# Pressure required for a target lattice parameter b in ZrHf3N2 (Amm2)

The aim is to find the pressure at which ZrHf3N2 (Amm2) has a lattice parameter b of 7.2929 Å, to within 0.0100 Å. Calculations were performed with PBEsol using GPAW. Results exist for the settings 0, 5, 10, 15 and 20 GPa only. Intermediate settings were not computed.

The search begins at 0 GPa, where the result is 7.5038 Å. As pressure usually shortens the lattice parameters, and the value obtained so far was too high, the search continued with 5 GPa. The result was 7.4453 Å. From the last two points, a linear estimate puts the target at roughly 18.0 GPa. The nearest setting is 20 GPa, where the result is 7.2980 Å. The search therefore ends, having required three runs in total.